In this exercise, the strain along [1-100] under uniaxial stress is varied until the transverse strain of CuAu2Sn3 (P-3m1) lies within 0.1 % of 0.7 %. The transverse strain is calculated with PET-OMat-S in UPET 0.3.1. Keep in mind that calculations are possible at -2, -1, +1 and +2 % only.

The first run, at -1 %, gives 0.3 %. So far the result is too low, and it is known that a crystal that is stretched in one direction usually shrinks across it. The search therefore continues with -2 % and obtains 0.7 %. That is close enough to 0.7 % to lie within the tolerance, so the search stops after two runs.